## Searching crystals of two elements for a target band gap

The question is which of 9 crystals of two elements has a band gap of 3.0 eV, to within 0.1 eV. We answer it with HISS+SOC calculations in the unnamed code, one candidate at a time. The structures come from a prior relaxation with r2SCAN+rVV10. The table below lists the mean atomic mass of each candidate, which is known beforehand.

| candidate | structure | mean atomic mass (u) |
|---|---|---|
| Se2C | Cmce | 56.7 |
| PtO2 | CdI2 type | 75.7 |
| Se2C | CdI2 type | 56.7 |
| Se2C | Pa-3 | 56.7 |
| MoO3 | P2_1/m | 36.0 |
| SnTe | Pnma | 123.2 |
| WSe2 | P6_3/mmc | 113.9 |
| WTe2 | P6_3/mmc | 146.3 |
| WS2 | P6_3/mmc | 82.7 |

For crystals of two elements, earlier results link a higher mean atomic mass to a smaller band gap in most cases, which directs the search.

1. A first calculation for PtO2 gives 3.9 eV.
2. This is too high, so we turn to a crystal with a higher mean atomic mass: WSe2, with 113.9 u, gives 1.5 eV.
3. A linear estimate from the last two points suggests a mean atomic mass near 90.0 u. The closest remaining candidate is WS2, at 82.7 u, giving 1.6 eV.

Search terminated without result. From the results so far and the search rule, the sought crystal should have a mean atomic mass between 75.7 u and 82.7 u. None of the untried candidates falls in this interval. Closest value obtained: 3.9 eV, for PtO2.